For Cs2PbCl6 (Fm-3m), we look for the pressure at which the minimum direct gap equals 0.99 eV to within 0.04 eV. Each run uses PBE in VASP. The available runs cover 0, 1.5, 3 and 6 GPa and no other settings.

The search begins at 0 GPa, which gives 1.40 eV. Run one was made at the edge of the available settings. Its value was too high, which leaves settings on one side only. Setting 3 GPa comes next and gives 1.06 eV. Right direction, not far enough: we move on to 6 GPa and obtain 0.88 eV. No setting meets the tolerance. The target of 0.99 eV lies between the results for 3 GPa and 6 GPa, which are neighbouring settings, but neither is close enough. The nearer one is 3 GPa, with 1.06 eV. A straight line between the two results reaches the target at about 4.2 GPa.